Calculations with PBE in Quantum ESPRESSO 7.5 are used to find the biaxial strain in the (100) plane at which the band gap of Si2GeN4 (Pm) matches 3.669 eV, with a tolerance of 0.020 eV. Runs were possible at -1.5, -0.75, 0, +0.75 and +1.5 % only, and the discussion below is confined to these settings.

The first calculation, at 0 %, gives 3.493 eV. As the value falls short of the target and the direction of change is not yet known, a second run is carried out at +0.75 %. It gives 3.373 eV. From the last two runs, a linear estimate gives about -1.10 %. Of the available settings, -0.75 % lies closest, and it yields 3.592 eV. Linear estimation from the two latest runs suggests a setting of about -1.28 %. The nearest available choice, -1.5 %, is calculated next and yields 3.665 eV. The deviation from the target is within the tolerance. The search is accordingly complete after four runs.

In summary, the complete sequence of runs is set out in the following table.

| strain (%) | band gap (eV) |
|---|---|
| 0 | 3.493 |
| 0.75 | 3.373 |
| -0.75 | 3.592 |
| -1.5 | 3.665 |